The question here is which strain along [1-100] under uniaxial stress brings the transverse strain of Zn5Se2S3 (R3m) to −0.552 %, within 0.060 %. I ran PBE in VASP to find it. The available runs cover -2, -1, +1 and +2 % and nothing in between.

Starting at −2 %, I obtain 0.574 %. With the value too high, I used what is known from physics: a crystal that is stretched in one direction usually shrinks across it. That pointed me to −1 %, and the run gave 0.284 %.

A linear estimate gives about +1.9 %. The nearest available setting is +2 %, and there the value is −0.556 %. That is within the tolerance, so I ended the search here after three runs.